Target: a Debye temperature of 683 K, within 20 K, among 10 crystals that contain scandium. Candidates are computed in turn with SevenNet-l3i5 in SevenNet 0.13.0. Already known for all candidates is the mean atomic mass:

```
candidate	structure	mean atomic mass (u)
LaScBe2O5	Cc	31
ScTaFeRu	P4mm	96
Sc5Al2P7	C2/m	35
ScPd3	Cu3Au type	91
ScAl2InO6	R3	31
ScAlO3	Imma	24
Sc5Al2N7	C2/m	27
ScAlGaInS6	R3	45
YSc4GaN6	P2/m	35
ScZrTaO6	P4_2nm	46
```

Among crystals that contain scandium, those whose mean atomic mass is higher have mostly shown a lower Debye temperature in earlier results. The search uses this as a guide. The first candidate, ScAlGaInS6, gives 342 K. The result is too low. Next comes ScAlO3, whose mean atomic mass is lower (24 u). It gives 691 K. With 691 K, ScAlO3 meets the target of 683 K after two runs.